We sought, among 11 crystals of space group Amm2, a crystal with a density of 4.1 g/cm³, within 0.2 g/cm³. The density was calculated for one candidate at a time with PBEsol in VASP.

Known values of mean atomic mass for the candidates are collected in the table below.

```
candidate	mean atomic mass (u)
BaTiO3	46.64
Ca2ZrTiO6	31.52
Zr2Ru3MoSi3	73.98
La2AuSi3Ge3	86.33
CsNbS3	64.40
Al12CuRu	34.89
PtIr3Ru2Si3	117.57
Mg6GaCu	34.89
Zr2HfTi5N4	54.69
Cd2SeSO8	38.65
TlSn2SbO6	65.96
```

Among crystals of space group Amm2, a higher mean atomic mass has in earlier results mostly gone with a higher density. The selection of candidates was guided accordingly.

The first calculation, for Zr2Ru3MoSi3, yields a density of 8.2 g/cm³.

Being above the target, this result points to a lower mean atomic mass. Cd2SeSO8, with 38.65 u, was therefore calculated next and gives 4.7 g/cm³.

From the last two results, a linear estimate gives a mean atomic mass of approximately 32.59 u. Among the candidates not yet calculated, Ca2ZrTiO6 (31.52 u) is nearest, and its value is 4.0 g/cm³.

This crystal meets the requirement, and no further candidates were examined.